### Finding the right pressure for a chosen Fermi velocity in InSn (Cmme)

For InSn (Cmme), the aim is a Fermi velocity of 10.40 ×10⁵ m/s, within 0.02 ×10⁵ m/s. The question is what pressure gets there, and PBEsol calculations in VASP 6.6.1 answer it. The atoms sit where a prior relaxation with PBE placed them. The calculations can only be run at a fixed set of settings: 0, 0.5, 1 and 1.5 GPa.

A first calculation is made at 0.5 GPa. It returns 10.24 ×10⁵ m/s. That is too low, and one run does not show which way to go, so a second run is made at 1.5 GPa. It gives 10.41 ×10⁵ m/s. This lands close enough to the target of 10.40 ×10⁵ m/s, and the search stops there. Strictly, interpolation between the runs suggests 10.40 ×10⁵ m/s is hit at about 1.441 GPa.